Among 13 crystals that contain hydrogen, I searched for one with a band gap of 1.106 eV, to within 0.100 eV, calculating candidates one by one with HSE06@PBE in GPAW 26.7.0. The geometries come from an earlier relaxation with PBEsol. Below are the candidates with their known mean atomic mass.

| candidate | structure | mean atomic mass (u) |
|---|---|---|
| Y2HSe2I | Pmm2 | 77 |
| NaH | rock salt | 12 |
| NaTlH2O2 | Pm | 44 |
| Li3AuH4O4 | Cm | 24 |
| BaLiH3 | cubic perovskite | 29 |
| Ca2MgSb2H4O10 | P-1 | 27 |
| NaHS | P2_1/m | 19 |
| Li3AlH6 | R-3 | 5 |
| Li4AsH | I4_1/a | 17 |
| Li4H8I3ClO4 | Pm | 26 |
| K3AuH4O4 | Imm2 | 32 |
| Ag6HS2Cl | C2 | 75 |
| Na2HF | P4/mmm | 16 |

The choice is guided by earlier results for crystals that contain hydrogen, where a higher mean atomic mass has mostly come with a smaller band gap.

The first candidate is Li3AuH4O4, and its band gap comes out as 2.979 eV. The result is too high. Next is NaTlH2O2, whose mean atomic mass is higher at 44 u, and it gives 2.815 eV. Too high, so I move to a higher mean atomic mass and pick Ag6HS2Cl (75 u). The result is 1.863 eV. To bring the value down I go to a higher mean atomic mass: Y2HSe2I at 77 u gives 1.124 eV. This crystal meets the target within the tolerance, and I stopped after four runs.